Question: at which pressure does the lattice parameter a of ZnCu2GeSe4 (I-42m) reach 5.5482 Å, within 0.0080 Å? We answer it with calculations using PBE in GPAW 26.7.0. The available settings are 0, 2, 4 and 6 GPa. There are no runs at any other setting.

We start at 0 GPa. That gives 5.6596 Å. The value so far is too high. Since pressure usually shortens the lattice parameters, the next setting to try is 2 GPa, on the side that this points to. It gives 5.6007 Å.

A straight line through the last two runs reaches the target at about 3.8 GPa. The nearest available setting is 4 GPa, which gives 5.5498 Å. This lies within the tolerance of the target, and the search is done.

Written out in one place, the runs above in the order they were made:

| pressure (GPa) | a (Å) |
|---|---|
| 0 | 5.6596 |
| 2 | 5.6007 |
| 4 | 5.5498 |